## Selection of crystals of space group P2/m that contain nitrogen by lattice parameter a

This search looked among 11 crystals of space group P2/m that contain nitrogen for one with a lattice parameter a of 5.77 Å, within 0.03 Å. Candidates were calculated one after another using PBEsol in SIESTA.

The table below gives the known mean atomic mass of each candidate.

| candidate | mean atomic mass (u) |
|---|---|
| HfW2N3 | 98.0 |
| Sr3Mg3N4 | 39.2 |
| VWCN | 65.2 |
| Y2ScGaN4 | 43.6 |
| ZrHfCN | 73.9 |
| Y2ScInN4 | 49.2 |
| ZrHf2TiN4 | 69.0 |
| HfTiNb2N4 | 58.5 |
| Zr6HfTiN8 | 55.4 |
| HfTaNb2N4 | 75.2 |
| TiWCN | 64.4 |

Candidates were chosen using a trend seen in earlier results for crystals of space group P2/m that contain nitrogen, where a higher mean atomic mass mostly came with a smaller lattice parameter a.

The first calculation, for Zr6HfTiN8, gave a lattice parameter a of 5.53 Å.

Since the value was too low, Sr3Mg3N4 was calculated next, as its mean atomic mass of 39.2 u was lower. The result was 5.79 Å.

The search ended here, since this crystal was the one being looked for.